The aim is a minimum direct gap of 3.38 eV for Ga2O3 (C2/m), within 0.02 eV, and the setting to vary is the biaxial strain in the (001) plane. Each run is an r2SCAN+D4 calculation in VASP 6.6.1. I should add that the structures themselves were relaxed earlier with r2SCAN, not with the method used for these values. My calculations are limited to the following settings: -3, -2, -1 and 0 %.

Starting at 0 %, I find 3.04 eV. My first run used a setting at one end of the range, and the value came out too low. That leaves settings on one side only, so I try -1 % next, which gives 3.17 eV. From a straight line through the two latest points I estimate about -2.6 %. So I run at -3 %, the nearest setting available, and find 3.37 eV. That is within the tolerance, so I stop here.